# Which pressure gives Al2PBr (R-3m) the density we want?

At which pressure does the density of Al2PBr (R-3m) reach 3.58 g/cm³, within 0.01 g/cm³? I answer this with LDA calculations in SIESTA 5.4.2. For this exercise, runs are possible at 0, 0.5, 1, 1.5 and 2 GPa only.

Starting at 0 GPa, I obtain 3.49 g/cm³. The value so far is too low. Since pressure raises the density, I know which side to search on, and I try 1 GPa next. It gives 3.55 g/cm³. Drawing a straight line through the last two results, I expect the target near 1.50 GPa. I run the closest available setting, 1.5 GPa, and get 3.58 g/cm³. That is close enough to 3.58 g/cm³, and the search ends.